A search over crystals of space group R-3m for a given band gap

Among 12 crystals of space group R-3m, one is sought with a band gap of 2.248 eV, within 0.090 eV. Since each band gap must be calculated with PBE in VASP, the candidates are taken one by one. The table below lists the formation energy of every candidate, taken from earlier calculations.

```
candidate   formation energy (eV/atom)
MgZn3Si4N8                       -0.47
HfTa                              0.17
Al2O3                            -2.44
Hf3RuN4                          -1.22
MgCd3                            -0.03
TiNb                              0.17
LiBiTe2                          -0.52
YSc3Al4N8                        -1.41
ScAl6InN8                        -1.03
CoPdO2                           -0.86
KYS2                             -1.90
Cs2Al2S3O                        -1.50
```

In earlier results for crystals of space group R-3m, the formation energy and the band gap mostly move in opposite directions: a higher formation energy goes with a smaller band gap. This is used to select the next candidate.

Starting with YSc3Al4N8, the band gap is found to be 0.726 eV. Too low. We move to a lower formation energy and take KYS2, whose formation energy is -1.90 eV/atom. The result is 2.356 eV. The value is above the target, which points to a higher formation energy. Accordingly, Cs2Al2S3O (formation energy -1.50 eV/atom) is calculated and gives 2.324 eV. This agrees with the target of 2.248 eV within the tolerance, which identifies the crystal sought after three runs.